Adjusting biaxial strain in the (0001) plane to reach a chosen birefringence in LiAlO2 (R-3m)

The question is at which biaxial strain in the (0001) plane the birefringence of LiAlO2 (R-3m) comes to -0.054, within 0.002. The runs use LDA in Quantum ESPRESSO 7.5. The crystal structures were relaxed beforehand with PBEsol, a different method. Calculations can be done at -2.4, -1.2, 0, +1.2 and +2.4 % and at no other setting.

The search starts at +2.4 %. The result is -0.074. The first run used a setting at one end of the range. Its value was too low. Only settings on one side remain. The next run uses +1.2 %. It gives -0.065. Drawing a straight line through the last two results points to about −0.3 %. The next run is at 0 %, the nearest possible. It gives -0.054. This lies within the tolerance. The search is complete after three runs.